Target: a mean nearest-neighbour distance of 2.2923 Å for Na2CaOF2 (P4/mmm), within 0.0007 Å. Setting varied: biaxial strain in the (001) plane. Method: PET-OMat-S+D3(BJ) in UPET. Values are available at -1, -0.5, 0, +0.5 and +1 %. Other settings have no entries.

First run: at +0.5 %, 2.2868 Å.

This is below the target, and the direction is not yet known. The next run is at -0.5 % and gives 2.2938 Å.

Since the target lies between the runs at -0.5 % and +0.5 %, we try 0 %. The result is 2.2903 Å.

No setting meets the target. -0.5 % and 0 % are neighbours, and the target of 2.2923 Å lies between their results. Neither result is within the tolerance. The closest is -0.5 %, with 2.2938 Å. A straight line between the two results reaches 2.2923 Å at about -0.29 %.